This part concerns La2Ga5In5Co (I-4m2). Using PBE calculations in the unnamed code, I search for the biaxial strain in the (100) plane at which its in-plane stress is 0.724 GPa, give or take 0.070 GPa. For this question I am limited to the settings -1, -0.5, +0.5 and +1 %, and I cannot place runs between them.

My first calculation was at -1 %. The result is -0.746 GPa. The value so far was too low. Since more stretching needs more tensile stress, I moved to -0.5 %, on the side this points to, and obtained -0.363 GPa. On a linear estimate through the last two runs, the target lies at about +0.92 %. I used +1 %, the nearest available, and obtained 0.729 GPa. This meets the target within the tolerance, so I concluded the search after three runs.